The aim was a density of 10.6 g/cm³ for TaNbC2 (P-6m2), within 0.1 g/cm³, by varying the biaxial strain in the (0001) plane. Calculations used WC in GPAW. Only -1.5, -0.75, 0, +0.75 and +1.5 % are available as settings for the runs.

The first run, at -0.75 %, gives 11.0 g/cm³. The current result is too high. Because stretching a crystal usually lowers its density, the search moved to +0.75 %, which gave 10.8 g/cm³. A straight line through the last two runs points to about +2.25 %. The run at +1.5 %, the nearest setting, gives 10.6 g/cm³. This is within the tolerance, and the search ends.

The table summarizes the runs described above in chronological order.

| strain (%) | density (g/cm³) |
|---|---|
| -0.75 | 11.0 |
| 0.75 | 10.8 |
| 1.5 | 10.6 |